This section looks for the shear strain between [110] and [001] at which the mean nearest-neighbour distance of Fe7W (Im-3m) is 2.4952 Å, within 0.0010 Å. All runs use EAM in LAMMPS. The accessible settings are limited to 0, +0.75, +1.5 and +2.25 %, and no intermediate values can be run.

The first run, at +1.5 %, gives 2.4865 Å. A second run at +2.25 % is needed, as the value is too low and one point does not show the direction. It gives 2.4777 Å. Using a straight line through the last two runs, the estimate is about +0.76 %. The nearest setting, +0.75 %, yields 2.4954 Å. Here the result falls within the tolerance, which concludes the search.